The density of states near the Fermi level of In2SbP (R3m) is calculated at several values of share of In replaced by Sn with PBEsol in VASP, until it reaches 0.324 states/eV per atom to within 0.010 states/eV per atom. The settings open to calculation are limited to 0, 7.14, 12.5 and 25 %.

At 7.14 %, the first calculation gives 0.120 states/eV per atom. The value is below the target. One run alone does not indicate the direction, so a second is made at 12.5 %, giving 0.173 states/eV per atom. A straight line through the last two runs reaches the target at about 27.8 %. The nearest available setting is 25 %, which gives 0.328 states/eV per atom. As this is within the tolerance around the target, the search ends.